One of 8 crystals of space group Cm with a minimum direct gap of 1.57 eV, within a tolerance of 0.06 eV, is sought. The candidates are calculated in turn with r2SCAN+rVV10, using VASP. All calculations were performed on structures that had been relaxed with rev-vdW-DF2 beforehand.

The candidates are listed below together with their mean atomic mass, which is already known.

| candidate | mean atomic mass (u) |
|---|---|
| Ge2Sn2Se7S | 80.63 |
| W2SeS3 | 90.47 |
| WMo3Te6Se2 | 116.27 |
| GePb3O4 | 94.78 |
| ZnGe2SnO4 | 49.17 |
| Ge2Sb4Te5Se3 | 107.66 |
| MgGe2SnO4 | 44.03 |
| AlB5N6 | 13.76 |

Earlier results for crystals of space group Cm show that those with a higher mean atomic mass mostly have a smaller minimum direct gap. This is used to guide the choice of candidates.

As the first candidate, MgGe2SnO4 is taken. Its minimum direct gap comes out as 1.67 eV. To lower the result, a crystal with a higher mean atomic mass is required, and ZnGe2SnO4, with 49.17 u, is selected. It gives 1.58 eV. This crystal meets the target of 1.57 eV within the tolerance and is thus the one that was sought. The search required two runs.